Setting the strain along [001] under uniaxial stress to get the target volume per atom for GaIn (Aem2)

I wanted to find the strain along [001] under uniaxial stress at which GaIn (Aem2) has a volume per atom of 22.93 Å³ (tolerance 0.02 Å³), so I ran CP2K 2026.2 with LDA at several settings. I can't choose the setting freely. The runs can be done at -1.2, 0, +1.2 and +2.4 % and at no other values.

The first calculation was at +2.4 %. It came out at 23.16 Å³.
The last result was too high, and since stretching a crystal usually gives it more volume, +1.2 % was the sensible next setting. That run gave 23.04 Å³.
The last two runs, joined by a straight line, point to about +0.1 %. I went with 0 %, the closest I could do, which gave 22.93 Å³.
This meets the target of 22.93 Å³ within the tolerance, and I ended the search after three runs.

The table below collects the runs described above, in the order in which I made them.

```
strain (%),volume per atom (Å³)
2.4,23.16
1.2,23.04
0,22.93
```